The aim was to identify the biaxial strain in the (11-20) plane at which Nb2AlC (P6_3/mmc) has a mean nearest-neighbour distance of 2.3439 Å, within 0.0020 Å. To this end, MACE-MPA-0 calculations were carried out with MACE. The search is limited to the values -3, -2, -1 and 0 %, at which calculations can be performed.

The search was started at 0 %, where 2.3615 Å was found.

The value obtained so far was too high. Since stretching a crystal usually moves its atoms apart, the search moved to −2 %, which gave 2.3279 Å.

Linear estimation from the last two runs gives approximately −1.0 %. The calculation was therefore performed at −1 %, the nearest setting available, and gave 2.3444 Å.

With this value, the target is reproduced within the tolerance, and the search was terminated.